Using PBEsol in VASP 6.6.1, we look for the biaxial strain in the (11-20) plane that brings the volume per atom of Ti2CO (R-3m) to 10.072 Å³, allowing a tolerance of 0.030 Å³. No settings other than -2, -1, 0, +1 and +2 % were considered in the runs.

Starting at 0 %, the result is 9.790 Å³.

The current value is too low, and the physics offers a clear guide here: stretching a crystal usually gives it more volume. Following this, the search turns to +2 %, where the value is 10.061 Å³.

This meets the target of 10.072 Å³ within the tolerance, which concludes the search after two runs.